Among 10 crystals of space group Fddd, one is sought whose formation energy lies within 0.060 eV/atom of -0.523 eV/atom. The formation energy is obtained candidate by candidate from PBEsol calculations in GPAW 26.7.0. Earlier calculations give the volume per atom of every candidate, as set out in the following table.

| candidate | volume per atom (Å³) |
|---|---|
| TiSi2 | 13.848 |
| Cs2NaTaS4 | 34.585 |
| Cs2Pd3Se4 | 28.230 |
| Mg2Nb | 21.220 |
| HfGe2 | 17.275 |
| VSi2 | 12.550 |
| Cs2TaAgS4 | 31.528 |
| Cs2LiVS4 | 29.847 |
| HfSi2 | 15.815 |
| Cd2Co | 16.978 |

Among crystals of space group Fddd, a larger volume per atom has mostly gone with a lower formation energy in earlier results, and the choice is guided by this.

The first candidate is TiSi2, with a formation energy of -0.661 eV/atom. The value lies below the target, so VSi2, whose volume per atom of 12.550 Å³ is smaller, is calculated next, giving -0.555 eV/atom. This crystal meets the target within the tolerance and is the one sought, found after two runs.